For Li2BiSbS4 (Pmma), the pressure giving a lattice parameter a of 5.5601 Å within 0.0020 Å is located with PBEsol calculations in SIESTA 5.4.2. Calculations are available only at 0, 0.5, 1 and 1.5 GPa.

The first run, at 1.5 GPa, gives 5.5166 Å. The result is too low. It is known that pressure usually shortens the lattice parameters, which points to 0.5 GPa. The run at 0.5 GPa gives 5.5443 Å. From a straight line through the last two results, the target lies at about −0.07 GPa. We run at 0 GPa, the nearest setting available, and obtain 5.5595 Å. This lies within tolerance, so the search stops after three runs.